Which of 10 crystals of space group P2_1/c had a density of 4.09 g/cm³, within 0.20 g/cm³? We calculated one candidate after another with PET-OMAD-S in UPET 0.3.1. The mean atomic mass was already known for each candidate and is listed below.

```
candidate,mean atomic mass (u)
ZrHfS4,66
RuAsS,69
Pt5Te4,165
OsAsS,99
K6Si2O7,27
Pd2SiGe,78
BaGa2As2,85
SnSiO4,35
RuAs4,80
RuSbS,85
```

In earlier results for crystals of space group P2_1/c, the density was mostly higher when the mean atomic mass was higher. The candidates were chosen with this in mind. First, Pd2SiGe was calculated and gave 8.59 g/cm³. The value exceeded the target, so we moved to a lower mean atomic mass and took SnSiO4 (35 u), which gave 5.94 g/cm³. Too high: the next choice was K6Si2O7, whose mean atomic mass was lower at 27 u. The result was 2.64 g/cm³. The search ended without a match. Going by the results so far and the rule that guided the search, the wanted crystal should have had a mean atomic mass between 27 u and 35 u, but none of the untried candidates fell in that range. The closest result was that of K6Si2O7, at 2.64 g/cm³.